At which biaxial strain in the (0001) plane does the density of TiAs (NiAs type) reach 5.628 g/cm³, within 0.010 g/cm³? Runs with PET-MAD-S 1.6 in UPET answer this. Only the settings -0.8, 0, +0.8 and +1.6 % are available for calculation, and no values in between can be run.

The search begins at 0 %, with a result of 5.761 g/cm³.

It is known that stretching a crystal usually lowers its density. Because the current value is too high, the next run used +1.6 % and obtained 5.623 g/cm³. That result is within the tolerance, and the search stops after two runs.